Minimum direct gap as the selection criterion among crystals that contain caesium

The target was a minimum direct gap of 3.4 eV, within 0.1 eV, among 11 crystals that contain caesium. Calculations used HSE06@PBE in GPAW, one candidate at a time. The calculations used structures relaxed beforehand with PBEsol.

For all candidates, the mean atomic mass was known beforehand:

| candidate | mean atomic mass (u) |
|---|---|
| CsNb2SbO7 (P4/mmm) | 50 |
| CsLiSe (P4/nmm) | 73 |
| CsSr2AsI2 (P-6m2) | 106 |
| Cs3Bi (Fm-3m) | 152 |
| Cs2RbI3 (I4/mmm) | 122 |
| Cs3ZnCl5 (I4/mcm) | 71 |
| CsInS2 (I-42d) | 78 |
| CsReS4 (I4_1/amd) | 75 |
| CsKPb2Cl6 (P4/mmm) | 80 |
| Cs2PtCl6 (Fm-3m) | 75 |
| CsKTe (half-Heusler) | 100 |

Earlier data on crystals that contain caesium linked a higher mean atomic mass with a smaller minimum direct gap in most cases. This relation, limited to crystals that contain caesium, directed the search.

1. For CsSr2AsI2, the first candidate, the result was 1.3 eV.
2. Since the value fell short of the target, Cs3ZnCl5 was chosen for its lower mean atomic mass of 71 u. Its result was 5.9 eV.
3. Too high. A higher mean atomic mass was sought, and CsKPb2Cl6, at 80 u, gave 2.5 eV.
4. A straight line through the last two results put the target at a mean atomic mass of about 78 u. Of the remaining candidates, CsInS2 came nearest (78 u) and gave 2.9 eV.
5. Below target, so the search moved to a lower mean atomic mass: CsLiSe (73 u) gave 3.4 eV.

This was the crystal sought, and the search for 3.4 eV ended after five runs.